Using VASP with r2SCAN, we search for the biaxial strain in the (110) plane at which the density of Hf3TiCN3 (P4mm) equals 11.78 g/cm³ within 0.04 g/cm³. Calculations are possible at -2, -1, 0, +1 and +2 %, but not at any setting in between.

A first run at 0 % yields 11.68 g/cm³.

At this stage the value is too low. We know that stretching a crystal usually lowers its density, so we move to -2 % and obtain 12.05 g/cm³.

A straight line through the last two runs reaches the target at about -0.5 %. The nearest available setting is -1 %, which gives 11.86 g/cm³.

Between -1 % and 0 % the result passes through 11.78 g/cm³, but neither setting gives a value within the tolerance. The nearer one is -1 %, with 11.86 g/cm³. On a straight line between the two results, the target would sit at approximately -0.6 %.